Finding a crystal with a given mean nearest-neighbour distance among crystals that contain magnesium

Which of 9 crystals that contain magnesium has a mean nearest-neighbour distance of 2.60 Å, within 0.04 Å? The mean nearest-neighbour distance is calculated for one candidate at a time, with SevenNet-0+D3(BJ) in SevenNet 0.13.0. The mean atomic mass of each candidate is already known:

| candidate | structure | mean atomic mass (u) |
|---|---|---|
| Mg4TeSeS2 | P3m1 | 46 |
| MgCdH4O4 | C2/m | 20 |
| Mg4CdSe5 | I-4m2 | 60 |
| Mg2Si | antifluorite | 26 |
| Mg2OsH6 | Fm-3m | 27 |
| MgZn2O3 | P2_1/m | 34 |
| MgCdTe2 | R3m | 98 |
| MgZrTa2O8 | Cm | 50 |
| MgCl2 | CdI2 type | 32 |

Earlier results for crystals that contain magnesium show that a higher mean atomic mass mostly goes with a larger mean nearest-neighbour distance. We use this to choose. First candidate: MgCl2. Result: 2.50 Å. Below the target. The next candidate, MgZn2O3, has a higher mean atomic mass of 34 u. It gives 2.12 Å. The rule of thumb did not hold for MgZn2O3. Its result moved away from the target. The mean atomic mass is not all that counts. The search goes on. We fall short of the target, so the next candidate is Mg4CdSe5, with a higher mean atomic mass of 60 u. Its result is 2.57 Å. This crystal fits. The search stops here.